# Finding the pressure that gives W2MoTeO12 (Pmmm) a target lattice parameter a

For W2MoTeO12 (Pmmm), find the pressure that gives a lattice parameter a of 3.844 Å, within 0.001 Å. Method SevenNet-0, program SevenNet. Settings other than 0, 1.5, 3 and 4.5 GPa cannot be run.

Beginning at 0 GPa: 3.853 Å. So far the value is too high. It is known that pressure usually shortens the lattice parameters, so the next run uses 3 GPa and gives 3.834 Å. The last two points, joined by a straight line, give about 1.4 GPa. Closest available is 1.5 GPa, giving 3.844 Å. The target of 3.844 Å is met within tolerance, so the search stops here.